This section searches for the pressure that brings the mean nearest-neighbour distance of TiCu (P4/nmm) to 2.542 Å, to within 0.002 Å, using PET-OMAD-S calculations in UPET 0.3.1. The choice is limited to 0, 2, 4, 6 and 8 GPa, since these are the only settings at which runs can be made.

At 0 GPa, the first run yields 2.565 Å.

Here the value is too high, and pressure usually brings the atoms closer together. This points to 4 GPa as the next setting, which yields 2.541 Å.

This is within the tolerance of the target, so the search ends after two runs.